The question was which of these 10 mercury-doped crystals has a change in volume per atom of 1.0 %, give or take 0.2 %. I ran the candidates one by one with SevenNet-l3i5+D3(BJ) in SevenNet 0.13.0.

These are the distances to the site's neighbours from earlier calculations, one per candidate.

```
candidate  crystal structure                      defect  mean distance to neighbours (Å)
Ga2TeS2               I4_1md  Hg-doped, cell of 30 atoms                            2.670
GaAgSeS                  P-4  Hg-doped, cell of 32 atoms                            2.529
Al2O3                   C2/m  Hg-doped, cell of 30 atoms                            2.211
Ga4GeO8                 C2/m  Hg-doped, cell of 26 atoms                            2.218
ScGaIn2O6                 R3  Hg-doped, cell of 40 atoms                            2.384
AlBN2                     Cm  Hg-doped, cell of 36 atoms                            2.172
NaSrIn3P4              P-43m  Hg-doped, cell of 36 atoms                            2.574
Al2In5P7                 R3m  Hg-doped, cell of 42 atoms                            2.567
AlIn2N3                 P3m1  Hg-doped, cell of 24 atoms                            2.277
GaIn3S4                 P3m1  Hg-doped, cell of 32 atoms                            2.624
```

Among mercury-doped crystals, a larger distance to the site's neighbours mostly goes with a smaller change in volume per atom. That guides the choice here. First up was Hg-doped Al2O3. The result was 4.6 %. The value was too high, so the next candidate needed a larger distance to the site's neighbours. Hg-doped GaIn3S4 has 2.624 Å. Its result was 0.5 %. A straight line through the last two results puts the target at a distance to the site's neighbours of about 2.574 Å. Of those left, Hg-doped NaSrIn3P4 comes nearest, at 2.574 Å. It gave 0.4 %. Hg-doped NaSrIn3P4 went the wrong way, despite the rule of thumb. Distance to the site's neighbours clearly isn't the whole story. The search continued. Being too low, this result points to a crystal with a smaller distance to the site's neighbours. The choice falls on Hg-doped GaAgSeS (2.529 Å), which yields 1.7 %. A straight line through the two latest results hits the target at a distance to the site's neighbours of about 2.553 Å. The best match left is Hg-doped Al2In5P7, at 2.567 Å, and it gave 0.9 %. This one fits, so I stopped here.